Which of the crystals of space group I4/mmm that contain oxygen has the wanted maximum zone-centre phonon frequency without LO shift

So here's the problem: of 11 crystals of space group I4/mmm that contain oxygen, which one has a maximum zone-centre phonon frequency without LO shift of 666.5 cm⁻¹, to within 10.0 cm⁻¹? We'll compute the maximum zone-centre phonon frequency without LO shift one candidate at a time, with PBEsol in VASP. From earlier calculations, we already know the mean nearest-neighbour distance of each candidate:

| candidate | mean nearest-neighbour distance (Å) |
|---|---|
| Pb4As2O | 2.637 |
| Ca2ZnCl2O2 | 2.314 |
| Ta2PbBi2O9 | 2.109 |
| Sr2ZrO4 | 2.160 |
| Ba2PbO4 | 2.275 |
| Mg2HgO3 | 2.115 |
| K2Na2Cl2O | 2.427 |
| Mg6ZnO7 | 2.102 |
| Sr2SnO4 | 2.141 |
| Cs2HgO2 | 2.330 |
| KO2 | 1.759 |

The choice is guided by earlier results for crystals of space group I4/mmm that contain oxygen, in which a larger mean nearest-neighbour distance mostly came with a lower maximum zone-centre phonon frequency without LO shift.

We start with Cs2HgO2, and its maximum zone-centre phonon frequency without LO shift comes out at 609.4 cm⁻¹.

The result is below the target, so we pick a crystal with a smaller mean nearest-neighbour distance, namely Ba2PbO4 at 2.275 Å, and get 557.2 cm⁻¹.

The rule of thumb doesn't hold for Ba2PbO4: the result got further from the target, so other things matter besides the mean nearest-neighbour distance. Since that's too low, we look for a smaller mean nearest-neighbour distance. For Sr2ZrO4 the mean nearest-neighbour distance is 2.160 Å, and the result is 598.6 cm⁻¹.

We're under the target, so the next candidate should have a smaller mean nearest-neighbour distance. Mg6ZnO7 has 2.102 Å, and it comes out at 661.2 cm⁻¹.

So this crystal is the match, and the search ends after four runs.